Using WC in GPAW, we searched among 13 films that contain germanium for one whose electron affinity is 3.99 eV, allowing a deviation of 0.10 eV, and calculated the candidates one by one. The geometries entering these calculations come from an earlier relaxation with PBEsol.

Previous calculations provide the band gap for all candidates, which are summarised in the table that follows.

| candidate | crystal structure | film | band gap (eV) |
|---|---|---|---|
| SiGe(110) | zinc blende | 7.9 Å, H-capped | 1.25 |
| SiGeN2O(100) | P2_1 | 9.6 Å | 2.96 |
| Ge4Cl(111) | – | 13 Å, H-capped, Cl at the surface | 0.21 |
| Ge4F(111) | – | 13 Å, H-capped, F at the surface | 0.19 |
| Si2GeN4(010) | P2_1/m | 7.4 Å | 0.99 |
| Ge4Br(111) | – | 13 Å, H-capped, Br at the surface | 0.17 |
| HfGeO4(100) | I-4m2 | 7.7 Å | 2.75 |
| Ge4H(111) | – | 13 Å, H-capped, H at the surface | 0.35 |
| Li2GeO3(100) | Cmc2_1 | 4.8 Å | 3.75 |
| GeSnO4(010) | Cmmm | 6.6 Å | 1.28 |
| SnGeSiC(11-20) | P3m1 | 7.4 Å | 0.26 |
| Ge3TeSeS(11-20) | P3m1 | 4.0 Å | 0.98 |
| Ge2PbSe3(001) | – | 9 Å, Ge at the surface | 0.61 |

Earlier results for films that contain germanium show that those with a larger band gap mostly have a smaller electron affinity, and this was used to guide the choice of candidates.

1. A first calculation, for Ge4Cl(111), yielded an electron affinity of 5.31 eV.
2. With the value above the target, we moved to GeSnO4(010), whose band gap of 1.28 eV is larger, and found 6.33 eV.
3. Contrary to the trend we had relied on, GeSnO4(010) moved the result away from the target, which tells us that more than the band gap is at work. We went on with the search. Since the value lay above the target, the next candidate was Li2GeO3(100), which has a larger band gap of 3.75 eV, and its calculation returned 2.14 eV.
4. Drawing a straight line through the two most recent results points to a band gap of roughly 2.66 eV. Among the candidates left, HfGeO4(100) lies closest, at 2.75 eV, and its calculation returned 3.94 eV.

This is the crystal that was sought, so the search ended here after four runs.